Our target is a density of 6.795 g/cm³ for MgCu2 (cubic Laves), within 0.050 g/cm³. We vary the pressure and calculate each setting with SevenNet-l3i5 in SevenNet 0.13.0. We restrict the search to 0, 5, 10, 15 and 20 GPa, since the setup allows runs at these settings only.

At 5 GPa, the first calculation yields 6.090 g/cm³.

The result so far is too low. Since pressure raises the density, the search moves to 10 GPa, which gives 6.356 g/cm³.

Drawing a straight line through the last two results, we expect the target at about 18.3 GPa. The closest setting we can use is 20 GPa, which gives 6.790 g/cm³.

The result matches 6.795 g/cm³ within the tolerance, and the search stops after three runs.

All runs so far appear in the following table in the order in which they were made.

```
pressure (GPa)  density (g/cm³)
5                         6.090
10                        6.356
20                        6.790
```